At which pressure does the density of WMoTe4 (P-6m2) come to 9.091 g/cm³, within 0.060 g/cm³? Calculations with rev-vdW-DF2 in Quantum ESPRESSO 7.5 are used to answer this. Calculations are available only at the following settings: 0, 1, 2 and 4 GPa.

Starting at 2 GPa, the result is 8.924 g/cm³. As the result to date is too low, and because pressure raises the density, the search moves to 4 GPa. This gives 9.222 g/cm³. The target of 9.091 g/cm³ is bracketed by the neighbouring settings 2 GPa and 4 GPa, but neither result lies within the tolerance. The closest is 4 GPa, which gives 9.222 g/cm³. A linear interpolation between the two results suggests that the target would be reached at around 3.1 GPa. No setting is therefore selected.